Lattice parameter a across crystals of space group Pm-3

We look for a crystal among 10 crystals of space group Pm-3 with a lattice parameter a of 4.91 Å. A deviation of up to 0.01 Å is accepted. Each candidate is calculated separately with VASP at the PBE level. Known values of mean atomic mass for the candidates:

| candidate | mean atomic mass (u) |
|---|---|
| V6AuSi | 66 |
| Cr6GaPb | 74 |
| V6FeAu | 70 |
| V6FePt | 70 |
| AuIrMo6 | 121 |
| PtIrMo6 | 120 |
| V6FePd | 58 |
| V6FeNi | 53 |
| Mo6SnPb | 113 |
| GaMo6P | 85 |

Earlier results for crystals of space group Pm-3 show a trend. Those with a higher mean atomic mass mostly have a larger lattice parameter a. We use this to guide the choice.

1. For V6AuSi, the first candidate, we get 4.79 Å.
2. The value falls short. Cr6GaPb has a higher mean atomic mass, namely 74 u. We calculate it and get 4.76 Å.
3. With Cr6GaPb, the value moved away from the target. This shows that the mean atomic mass is only a rough guide. Since the value is too low, we look for a higher mean atomic mass. Mo6SnPb has 113 u. It gives 5.15 Å.
4. The last two results suggest, by a straight line, a mean atomic mass of about 89 u. Among those left, GaMo6P is nearest with 85 u. It yields 4.92 Å.

This is the crystal the search was after. It took four runs to find it.